One of 16 crystals of two elements is to be found whose volume per atom is 17.9 Å³, to within 2.0 Å³. PBE calculations in VASP treat one candidate at a time.

The mean atomic mass of each candidate is already known:

| candidate | mean atomic mass (u) |
|---|---|
| SrO (Imm2) | 51.8 |
| RhH2 (rutile) | 35.0 |
| Bi2Te3 (R3m) | 160.2 |
| TiIn5 (P-62m) | 103.7 |
| Sc2F3 (P-3m1) | 29.4 |
| Li7Sb (C2/m) | 21.3 |
| NaH3 (P1) | 6.5 |
| Si2B (P4/nmm) | 22.3 |
| Cs4In (I-43m) | 129.3 |
| BaSi2 (CdI2 type) | 64.5 |
| Sr2Hf (P6_3/mmc) | 117.9 |
| TaH4 (R-3m) | 37.0 |
| Ni2Si (P6_3/mmc) | 48.5 |
| BaBe (Fmmm) | 73.2 |
| Ca2P (Pm) | 37.0 |
| SbH (rock salt) | 61.4 |

Guide: among crystals of two elements, earlier results link a higher mean atomic mass with a larger volume per atom in most cases. First candidate: BaBe, with 48.3 Å³. Since the value is too high, the next candidate has a lower mean atomic mass: NaH3, with 6.5 u. Result: 15.0 Å³. A linear estimate puts the target at a mean atomic mass of about 12.3 u. Li7Sb, at 21.3 u, is the nearest remaining candidate and gives 17.7 Å³. This is the crystal sought, and the search stops here after three runs.